The task is to find, among 10 crystals of space group P3m1, one with a Fermi velocity of 9.017 ×10⁵ m/s within 0.300 ×10⁵ m/s. Candidates are calculated one after another using PBE in GPAW.

Earlier calculations give the mean nearest-neighbour distance of each candidate, as listed in the table below.

\begin{tabular}{lr}
\hline
candidate & mean nearest-neighbour distance (Å) \\
\hline
TiAl2Co & 2.570 \\
CoRh & 2.531 \\
CoCuSnBi & 2.590 \\
TaNbSi & 2.558 \\
TaNbMo & 2.780 \\
TaVC & 2.100 \\
ZnInNiAs & 2.491 \\
Mn2TeO & 2.180 \\
ScInBiN & 2.301 \\
In2CuSn & 2.878 \\
\hline
\end{tabular}

In earlier results for crystals of space group P3m1, crystals with a larger mean nearest-neighbour distance have usually had a higher Fermi velocity. The search makes use of this trend. First, ScInBiN is calculated, giving a Fermi velocity of 4.119 ×10⁵ m/s. The result is below the target, so we move to a crystal with a larger mean nearest-neighbour distance. We choose TaNbMo (2.780 Å), which gives 4.764 ×10⁵ m/s. Since the value is too low, we try In2CuSn, whose mean nearest-neighbour distance is larger at 2.878 Å. The result is 9.515 ×10⁵ m/s. Over three runs, no crystal matched. Taking the results and the search rule together, the mean nearest-neighbour distance of the crystal sought ought to lie between 2.780 Å and 2.878 Å. No candidate left untried has a value in that range, so the search ends here. The best result was 9.515 ×10⁵ m/s, for In2CuSn.